Task: among 11 films with (110) faces, find one with a net spin moment per atom of 0.556 μB, within 0.050 μB. Each candidate is calculated separately with PBEsol in Quantum ESPRESSO. The crystal structures were relaxed beforehand with PBE, a different method from the one used for these values. Known from earlier calculations, the density of states near the Fermi level of each candidate is given in the following table.

```
candidate	crystal structure	film	DOS within 0.2 eV of the Fermi level (states/eV per atom)
MnNi(110)	P4/mmm	12.5 Å	0.576
AlFe(110)	–	8 Å, Al at the surface	0.977
Mn3Pt5Re2Sb5(110)	–	11 Å, Re at the surface	0.512
MnPtSb(110)	–	11 Å, Mn at the surface	0.428
Ni2AuPt(110)	–	8 Å, Au at the surface	1.472
LiMnNi(110)	–	8 Å, Li at the surface	0.709
NiPt(110)	–	8 Å, Pt at the surface	1.657
FeNi(110)	–	9 Å, Fe at the surface	0.860
MnNi2(110)	–	8 Å, Ni at the surface	1.139
NiPdPt2(110)	Pmmm	8.9 Å	1.743
AlFe2Sn(110)	–	8 Å, Sn at the surface	0.963
```

In earlier results for films with (110) faces, crystals with a higher density of states near the Fermi level mostly show a smaller net spin moment per atom. That is the rule used here to select candidates.

Starting with MnNi2(110), the result is 1.608 μB.

Since the result is too high, we pick a crystal with a higher density of states near the Fermi level, namely NiPdPt2(110) (1.743 states/eV per atom), and get 0.419 μB.

From a linear estimate based on the last two results, the target lies near a density of states near the Fermi level of 1.673 states/eV per atom. We take NiPt(110) (1.657 states/eV per atom) and get 0.548 μB.

This crystal matches the target of 0.556 μB within the tolerance, so it is the one we were looking for.